**Tuning the volume per atom of ZnAg6Sn (Pmm2) by biaxial strain in the (100) plane**

Aim: to find the biaxial strain in the (100) plane at which the volume per atom of ZnAg6Sn (Pmm2) reaches 16.810 Å³, within 0.040 Å³. Method: PBEsol calculations in VASP 6.6.1. Only the settings -2.4, -1.2, 0, +1.2 and +2.4 % are available for the calculations.

At 0 % the first result is 17.062 Å³. The current result is too high. It is known that stretching a crystal usually gives it more volume, so the search moves to -2.4 %, where the value is 16.601 Å³. Drawing a straight line through the two latest results puts the target near -1.3 %, so the next run is at -1.2 %. It gives 16.832 Å³. This is within the tolerance, and the search ends.

The following table lists the runs in full, in the order in which they were done.

```
strain (%),volume per atom (Å³)
0,17.062
-2.4,16.601
-1.2,16.832
```